The formation energy of Bi2Te2Se (P2/m) is to reach -0.46 eV/atom within 0.01 eV/atom. The share of Te replaced by S needed is found by calculations with PBE+D3(BJ) in GPAW. The available settings are limited to 0, 25, 50, 75 and 100 %.

Starting at 75 %, the result is -0.37 eV/atom. Too high, direction unknown from one run. Second run at 50 % gives -0.34 eV/atom. Going the other way, to 100 %, gives -0.46 eV/atom. That matches -0.46 eV/atom within tolerance, and the search stops here, after three runs.